We seek the pressure for which the calculated density of LiBO2 (P2_1/c) equals 2.55 g/cm³ within 0.02 g/cm³. All runs use PW91 in SIESTA 5.4.2. Only the settings 0, 2, 4 and 6 GPa can be computed.

Starting at 0 GPa, the calculation gives 2.13 g/cm³. So far the value is too low. It is known that pressure raises the density. The search therefore moves to 4 GPa, with the result 2.43 g/cm³. From a linear estimate based on the last two runs, the target should be reached at roughly 5.6 GPa. The nearest available setting is 6 GPa, so the next run is made there. It gives 2.54 g/cm³. This meets the target of 2.55 g/cm³ within the tolerance. The search is complete.